Which thickness of a film with (100) faces gives BSbO4 (I-4) the right mean nearest-neighbour distance

At which thickness of a film with (100) faces does BSbO4 (I-4) reach a mean nearest-neighbour distance of 1.5036 Å, within 0.0010 Å? We answer that by running PBEsol calculations in VASP 6.6.1. We can only run it at 4.8, 7.2, 9.6 and 12 Å, so those are the settings to pick from.

First try: 7.2 Å, which gives 1.5261 Å.
We're over the target. To see which way things go, we try 4.8 Å, and that gives 1.5034 Å.
This result meets the target within the tolerance, and with two runs made, we're finished.